Search among 9 crystals that contain lithium for an effective electron mass of 0.51 mₑ, within 0.01 mₑ. Each effective electron mass is calculated separately, with mBJ in VASP. The crystal structures were relaxed beforehand with a different method, PBE. From earlier calculations, the minimum direct gap is known for every candidate. It is listed below.

| candidate | structure | minimum direct gap (eV) |
|---|---|---|
| LiAgCl2 | P4/mmm | 4.889 |
| NaLi6BiO6 | R-3m | 2.812 |
| Li3NO4 | Pnma | 7.998 |
| LiSn2BiO6 | P4/mmm | 3.700 |
| LiMg6InO8 | P4/mmm | 4.287 |
| NaLi3H4 | Pmmm | 5.777 |
| LiGaS2 | R3m | 2.797 |
| NaLiSe2 | P6_3/mmc | 1.154 |
| LiGaO2 | Pna2_1 | 5.277 |

The choice rests on earlier results for crystals that contain lithium. In these, the minimum direct gap and the effective electron mass mostly rise together. First candidate: NaLiSe2, giving 0.41 mₑ. Since the result is too low, the next candidate has a larger minimum direct gap. This is LiGaS2, with 2.797 eV. Its result: 0.46 mₑ. The last two results define a straight line. It meets the target near a minimum direct gap of 4.440 eV. Closest left: LiMg6InO8, at 4.287 eV, giving 0.50 mₑ. The result is within the tolerance. The search ends with this crystal.